The task is to find the biaxial strain in the (001) plane at which SiGe5N8 (I-4) has a minimum direct gap of 2.084 eV, to within 0.020 eV. The minimum direct gap is calculated with PBE in VASP. We are restricted to runs at -2, -1, 0, +1 and +2 %.

The search begins with a run at 0 %, which gives 2.041 eV.

The first result falls short of the target. A second point is needed to see the direction, so we calculate at -2 % and get 2.252 eV.

The results at -2 % and 0 % enclose the target. A run at -1 %, in between, gives 2.155 eV.

Between the neighbouring settings -1 % and 0 % the result passes the target of 2.084 eV, but neither of them lands within the tolerance. Of the two, 0 % comes closest, giving 2.041 eV. Drawing a straight line between the two results, the target would be reached at about -0.4 %.